At which biaxial strain in the (0001) plane does the volume per atom of Mn2InNi4Sb (R-3m) reach 14.031 Å³, within 0.010 Å³? You answer this with PBE calculations in VASP 6.6.1. For this task, you pick your runs from -0.5, 0, +0.5 and +1 % and from nothing else.

Run one uses 0 % and returns 13.938 Å³. The current value is too low. From physics we know that stretching a crystal usually gives it more volume, so +1 % is the sensible next choice. It yields 14.125 Å³.

From a linear estimate, the target lies at about +0.50 %. You run the nearest setting, +0.5 %, which gives 14.030 Å³. With this result the search is complete.